Which pressure brings the volume per atom of Cr2HF (P-4m2) to a set value?

You vary the pressure for Cr2HF (P-4m2) until its volume per atom comes to 10.39 Å³ within 0.06 Å³. The calculations run in GPAW with PBE. You can run the calculation only at 0, 1.5, 3 and 6 GPa.

Run one uses 0 GPa and returns 10.66 Å³. The current value is too high. From physics we know that pressure lowers the volume per atom, so 3 GPa is the sensible next choice. It yields 9.72 Å³. A straight line through the last two runs reaches the target at about 0.9 GPa. The nearest available setting is 1.5 GPa, which gives 10.42 Å³. That meets the target within the tolerance. The search ends here, after three runs.